The aim here is to find the biaxial strain in the (001) plane at which Ni2PdPtGe4 (Pm) attains a mean nearest-neighbour distance of 2.4216 Å, to within 0.0005 Å. The answer comes from calculations with PBEsol, run in GPAW. Within this study, a crystal can be computed at 0, +0.75, +1.5 and +2.25 % only.

Starting at 0 % gives a value of 2.4118 Å. It is well established that stretching a crystal usually moves its atoms apart. As the current result was too low, the setting +1.5 % was the sensible next choice, and it returned 2.4184 Å. A straight line through the last two runs reaches the target at about +2.23 %. The nearest available setting is +2.25 %, which gives 2.4218 Å. That is close enough to the target of 2.4216 Å, so the search stops after three runs.